Which of 11 crystals that contain carbon has an elastic constant C11 of 304 GPa, within 20 GPa? We calculate elastic constant C11 for one candidate at a time, at the r2SCAN level with the unnamed plane-wave code. For each candidate, the formation energy from earlier calculations is shown below.

```
candidate  structure  formation energy (eV/atom)
MoC          WC type                       -0.22
HfTa2C3        P-3m1                       -0.91
HfTa3C4       P4/mmm                       -0.85
Ta2VWC2         P3m1                       -0.52
Sn5C3          P-43m                        0.94
Ge3C5          P-43m                        0.65
Nb4GeC3        P-43m                        0.03
NbAlC2          P3m1                       -0.14
HfNb2CN2       P-3m1                       -1.27
TaVC2         P4/mmm                       -0.62
TaV3C4         Pm-3m                       -0.58
```

Within crystals that contain carbon, previous results link a higher formation energy mostly to a lower elastic constant C11. The next candidate is chosen with this in mind.

The first candidate, Sn5C3, gives an elastic constant C11 of 134 GPa. A lower formation energy is needed, and Nb4GeC3 (0.03 eV/atom) is calculated next, returning 232 GPa. Next comes TaVC2, whose formation energy of -0.62 eV/atom is closest to the linear estimate of -0.64 eV/atom. Its result is 620 GPa. From a straight line through the two latest points, the target lies near a formation energy of -0.09 eV/atom. We calculate NbAlC2, at -0.14 eV/atom, and obtain 310 GPa. With this, the crystal sought is found after four runs.